This section determines, by PET-MAD-S 1.6 calculations in UPET 0.3.1, the strain along [110] under uniaxial stress that brings the transverse strain of InAs (rock salt) to −0.28 % within 0.05 %. The set of permitted settings is restricted to -1.6, -0.8, +0.8 and +1.6 %.

The first run, at −1.6 %, gives 0.53 %.

It is known that a crystal that is stretched in one direction usually shrinks across it. With the present value too high, the next run uses +0.8 % and gives −0.26 %. The tolerance is met, and no further runs are needed. The search took two runs.